Matching a required ionisation energy within films that contain selenium

The task is to find, among 11 films that contain selenium, one whose ionisation energy is 6.13 eV within 0.07 eV. The ionisation energy comes from PBEsol calculations in VASP 6.6.1, run for one candidate at a time. The mean nearest-neighbour distance of each candidate is already known from earlier calculations:

| candidate | crystal structure | film | mean nearest-neighbour distance (Å) |
|---|---|---|---|
| Na4SeS(101) | P4/mmm | 15.3 Å | 2.8355 |
| Zn5TeSeS3(010) | Imm2 | 7.9 Å | 2.3342 |
| ZnCdSeS(11-20) | P3m1 | 4.0 Å | 2.3309 |
| PdPtSe4(001) | P2_1/c | 8.9 Å | 2.3831 |
| MgZnSeS(11-20) | R3m | 6.0 Å | 2.3552 |
| Bi2Se3(100) | Pnma | 5.8 Å | 2.7461 |
| AlAgSe2(110) | I-42d | 4.2 Å | 2.3982 |
| BiSb3Te4Se2(010) | Cm | 4.2 Å | 2.6978 |
| SnSe(110) | rock salt | 8.4 Å | 2.7727 |
| Hf3Sn3Se4O8(010) | – | 7 Å, Se at the surface | 2.1439 |
| Pb4Se3S(110) | P4/mmm | 9.1 Å | 2.9272 |

Among films that contain selenium, a larger mean nearest-neighbour distance has mostly gone with a lower ionisation energy in earlier results, so the next candidate is chosen accordingly.

1. The search begins with SnSe(110), which gives 4.56 eV.
2. Since the value falls short, a candidate with a smaller mean nearest-neighbour distance comes next. That is ZnCdSeS(11-20) (2.3309 Å), which gives 6.11 eV.

That matches the target within the tolerance, so the search stops with this crystal.